The aim here is to find the biaxial strain in the (0001) plane at which Mg4Zn4Se3S5 (R3m) has a mean nearest-neighbour distance of 2.4093 Å to within 0.0010 Å. We address this with SevenNet-0 in SevenNet. Runs are available at -3, -2, -1 and 0 % and at no other settings.

The first run, at -3 %, gives 2.4022 Å.

The value so far is too low. Since stretching a crystal usually moves its atoms apart, the next run moved to -1 %, which gave 2.4162 Å.

From a straight line through the last pair of results, the target should be reached near -2.0 %. The nearest setting available to us is -2 %, and it yields 2.4093 Å.

This meets the target: at -2 %, the result is 2.4093 Å, after three runs in total.